Runs with PET-MAD-S 1.6 in UPET determine at which strain along [0001] under uniaxial stress the density of ZrTa4C5 (R-3m) comes to 12.55 g/cm³, within 0.01 g/cm³. Calculations are available only at 0, +0.8, +1.6 and +2.4 %.

The first run, at 0 %, gives 12.67 g/cm³. The result so far is too high. The search continues on the side indicated by the fact that stretching a crystal usually lowers its density, with +0.8 % giving 12.63 g/cm³.

The last two runs, joined by a straight line, point to about +2.40 %. The nearest setting, +2.4 %, gives 12.56 g/cm³. The result meets the target of 12.55 g/cm³ within tolerance, so the search stops here, after three runs.

All runs described above, in the order performed:

```
strain (%)  density (g/cm³)
0                     12.67
0.8                   12.63
2.4                   12.56
```